Which of these 14 crystals that contain mercury comes to a band gap of 3.402 eV within 0.060 eV? Candidates are taken one at a time, with HSE06 calculations in the unnamed code. These runs used structures relaxed previously with PBE.

The mean atomic mass of every candidate is already known and is listed below.

| candidate | structure | mean atomic mass (u) |
|---|---|---|
| Hg4TeSe3 | P-43m | 145.86 |
| Hg4GeSnSe8 | C2 | 116.10 |
| MgZnCdHgSe4 | Aem2 | 89.82 |
| Zn3Hg3TeSe3S2 | P31m | 102.21 |
| Zn3Cd4HgSe8 | Cm | 92.38 |
| ZnCd2HgSe4 | Pc | 100.83 |
| Hg2TeSe | P-4m2 | 151.94 |
| ZnHgSe2 | R3m | 105.98 |
| CdHgTeS | P-4m2 | 118.16 |
| ZnCd4Hg3Se8 | Cm | 109.28 |
| HgSO4 | F-43m | 49.44 |
| ZnHg2Pb3Te6 | P3m1 | 154.48 |
| ZnCd3Hg2Te6 | P3m1 | 130.78 |
| ZnHgSeS | P3m1 | 94.25 |

Previous results suggest that, for crystals that contain mercury, the band gap is mostly smaller where the mean atomic mass is higher. Candidates are picked with this in mind.

Starting with ZnHg2Pb3Te6: 0.826 eV. As the result is below the target, the next candidate should have a lower mean atomic mass. HgSO4, at 49.44 u, comes out at 3.400 eV. This is the crystal we were looking for, so the search stops here.